The question here is which of 15 crystals that contain bismuth has a minimum direct gap of 0.407 eV, within 0.090 eV. The minimum direct gap is calculated with LDA in FLEUR, one candidate at a time. I should mention that the geometries were relaxed with PBE before these calculations were done. For every candidate the mean atomic mass is already available, as shown in the following table.

```
candidate	structure	mean atomic mass (u)
ScBiN2	C2/m	70.49
LaAl2BiO6	I-42m	49.78
TlBiSeS	C2/m	131.10
AlBi3O6	R3	74.99
TlBiTeSe	C2/m	154.98
NaBiO2	R-3m	65.99
LiBiO3	R-3c	52.78
LiBiO2	R-3m	61.98
Li3LaBiP	P3m1	66.61
BaMg2Bi2	P-3m1	120.78
TiZnBi2	P3m1	132.80
LaAl2BiO6	P-3m1	49.78
BiSbO4	Cmmm	65.79
CsZr2BiO6	P4/mmm	62.03
AlGaBi2O6	R-3	61.07
```

For crystals that contain bismuth, earlier results suggest that the mean atomic mass and the minimum direct gap mostly move in opposite directions: a higher mean atomic mass tends to mean a smaller minimum direct gap. I chose the candidates with this in mind.

1. I started with LaAl2BiO6 (P-3m1), which gave 2.395 eV.
2. That is too high, so the next candidate has a higher mean atomic mass: TlBiSeS, with 131.10 u. It gave 0.308 eV.
3. Too low, so the search moved to a lower mean atomic mass. The next candidate, BaMg2Bi2 with 120.78 u, gave 0.384 eV.

Since that is close enough to 0.407 eV, this crystal is the one the search was meant to find, and the search ends after three runs.